We want to find the isotropic strain at which Hf (hcp) has a volume per atom of 21.3 Å³, give or take 0.1 Å³. To get there we run PBEsol calculations in the unnamed plane-wave code. The settings we can run are -3, -2.5, -1.5, -1, -0.5, 0, +1, +2, +2.5 and +3 %, and those are the only ones available to us.

The first run is at +1 %, and it gives 22.3 Å³.

The result is too high. It helps to recall that a stretched lattice has more volume per atom. Following that, we try -2.5 %, which gives 20.0 Å³.

A straight line through the two most recent points crosses the target at about -0.52 %. Running at the nearest setting, -0.5 %, gives 21.3 Å³.

This result is close enough to the target of 21.3 Å³, which ends the search.